## Search over biaxial strain in the (0001) plane for a target density of SnSeS (P3m1)

Calculations with PBE+D3(BJ) in GPAW were used to find at which biaxial strain in the (0001) plane the density of SnSeS (P3m1) came to 5.192 g/cm³, within 0.010 g/cm³. No runs were possible at settings other than -1.6, -0.8, 0, +0.8 and +1.6 %.

The starting point was 0 %, where the value came out as 5.292 g/cm³. The last value was too high. The next setting, +0.8 %, was taken from the side indicated by the fact that stretching a crystal usually lowers its density, and the run gave 5.243 g/cm³. A straight line through the last two runs reached the target at about +1.63 %. The nearest available setting was +1.6 %, which gave 5.199 g/cm³. Since this lay within the tolerance, the search was complete.